Finding the biaxial strain in the (0001) plane that gives AlGa2InO6 (R3) a wanted band gap

Here we search for the biaxial strain in the (0001) plane that gives AlGa2InO6 (R3) a band gap of 1.988 eV, within 0.020 eV, using PBEsol in SIESTA. The structures used here come from an earlier relaxation with PBE, a different method. Only the settings 0, +1, +2 and +3 % are available for runs.

The search begins at 0 %, which gives 2.288 eV. The first result, taken at an end of the range, was too high. That leaves settings on one side only, so we go on with +1 %, which yields 2.143 eV.

A straight line through the last two runs reaches the target at about +2.1 %. The nearest available setting is +2 %, which gives 1.980 eV. This is within the tolerance, so the search stops here.